This section finds the biaxial strain in the (001) plane at which the density of BN (zinc blende) comes to 3.68 g/cm³, within 0.01 g/cm³, using calculations with PBEsol in Quantum ESPRESSO 7.5. Calculations are available only at -4.5, -3, -1.5 and 0 %.

Starting at -4.5 %, the result is 3.77 g/cm³.

The value found up to this point is too high. Stretching a crystal usually lowers its density, so the search moves to -1.5 %, where the result is 3.59 g/cm³.

By a linear estimate from the last two runs, the target lies at about -3.0 %. The closest setting that can be used is -3 %, and it gives 3.68 g/cm³.

The target is reached within the tolerance, and the search finishes here.

Each of the runs described so far appears in the table below, in the order in which it was carried out.

| strain (%) | density (g/cm³) |
|---|---|
| -4.5 | 3.77 |
| -1.5 | 3.59 |
| -3 | 3.68 |